**Matching a target minimum direct gap within crystals of three elements**

A minimum direct gap of 2.327 eV, within 0.060 eV, is sought among 10 crystals of three elements. The minimum direct gap of each candidate is obtained separately from an optB88-vdW calculation in Quantum ESPRESSO. The crystal structures used here had been relaxed beforehand with rev-vdW-DF2.

The mean atomic mass of every candidate is already known and is listed below.

```
candidate          mean atomic mass (u)
BSbN2 (P-3m1)                        40
WMo3Te8 (Pmm2)                      124
Pb2SeS (P4/nmm)                     131
Lu2Ge2Te5 (P-3m1)                   126
MoTeSe (P-6m2)                      101
Ge2SeS (Pmn2_1)                      64
GeSn3O4 (C2/m)                       62
Ge2BrN (Pmn2_1)                      60
Y2Ge2Te5 (P-3m1)                    107
Ge2SeS (Pmc2_1)                      64
```

Within crystals of three elements, previous results suggest that a higher mean atomic mass usually comes with a smaller minimum direct gap, so the mean atomic mass serves as a guide. The first candidate is GeSn3O4, with a calculated minimum direct gap of 2.016 eV. As the result is too low, the search moves to a lower mean atomic mass and takes BSbN2 (40 u), which comes out at 2.331 eV. The result lies within the allowed deviation from the target, and this crystal ends the search.